# Which of the crystals of four elements reaches the wanted mean nearest-neighbour distance

The search covers 11 crystals of four elements and looks for a mean nearest-neighbour distance of 2.4686 Å, allowing 0.0400 Å. Candidates are calculated singly with PET-MAD-S 1.6, using UPET 0.3.1. Each candidate's mean atomic mass is already known and serves as a guide. The values are listed below.

<table>
<tr><th>candidate</th><th>mean atomic mass (u)</th></tr>
<tr><td>InAu4Pd2Bi (P4/mmm)</td><td>166</td></tr>
<tr><td>Zr3NbMo2N6 (Cm)</td><td>54</td></tr>
<tr><td>RbYCdN2 (P222)</td><td>63</td></tr>
<tr><td>SrLaGaO4 (I4mm)</td><td>51</td></tr>
<tr><td>Ga2InSb2As (Cm)</td><td>95</td></tr>
<tr><td>ZrSiGe2O8 (Cmm2)</td><td>33</td></tr>
<tr><td>La2ScTaO7 (Cmmm)</td><td>56</td></tr>
<tr><td>LaYPt4Pb4 (P4mm)</td><td>184</td></tr>
<tr><td>AlIn2BN4 (Cm)</td><td>40</td></tr>
<tr><td>TaWMo4P6 (Pmm2)</td><td>78</td></tr>
<tr><td>NaScAg2As2 (P-62m)</td><td>72</td></tr>
</table>

In earlier results for crystals of four elements, crystals whose mean atomic mass is higher mostly have a mean nearest-neighbour distance that is larger, which serves as a guide for the selection. For Ga2InSb2As, the first crystal calculated, the mean nearest-neighbour distance is 2.5680 Å. This is too high, so the next candidate should have a lower mean atomic mass. The choice is TaWMo4P6, whose mean atomic mass is 78 u, and it gives 2.4619 Å. Since the result lies within the tolerance around the target of 2.4686 Å, this crystal is the one sought, and the search is complete.